**Picking one of the crystals that contain iridium by its volume per atom**

We look for a volume per atom of 15.6 Å³, within 0.1 Å³, among 11 crystals that contain iridium. The volume per atom is calculated with PBE in GPAW 26.7.0, one candidate at a time. The table below gives the known mean atomic mass of each candidate.

\begin{tabular}{lrr}
\hline
candidate & structure & mean atomic mass (u) \\
\hline
AlIr & CsCl type & 110 \\
Pt2Ir2SiGe & P3m1 & 146 \\
Pd3IrSi4 & P4mm & 78 \\
Mn6NiIr & P-6m2 & 73 \\
TaIrSi2 & Pmn2\_1 & 107 \\
PtIr & P4/mmm & 194 \\
Al2CuIr & P3m1 & 77 \\
TiAlIr & P3m1 & 89 \\
CoNi2IrSi8 & P2/m & 49 \\
PtIrRu3Si5 & P4mm & 83 \\
Al2CoIr & P4/mmm & 76 \\
\hline
\end{tabular}

Earlier results for crystals that contain iridium show that those with a higher mean atomic mass mostly have a larger volume per atom. We use this to guide the choice.

1. We begin with TaIrSi2 and get 14.5 Å³.
2. That is too low. So next we pick a crystal with a higher mean atomic mass: Pt2Ir2SiGe, at 146 u. It gives 15.6 Å³.

The search is over after two runs: this crystal is the one we were looking for.